The question is at which strain along [100] under uniaxial stress the minimum direct gap of Si2N2O (Cmc2_1) reaches 5.02 eV, within 0.02 eV. I answer it with PBE+D3(BJ) calculations in ABINIT 10.8.3. I did not relax the structures in this step. They had been relaxed with PBE beforehand. My runs are limited to -2, -1, 0, +1 and +2 %.

A first calculation at 0 % yields 4.93 eV. That is too low, and one run does not tell me which direction to go, so I tried +2 % next. It gives 4.75 eV. The straight line through the last two results meets the target at about −1.0 %. At −1 %, the closest setting, the result is 5.01 eV. The result is within tolerance of the target, so no further runs are needed. Total: three runs.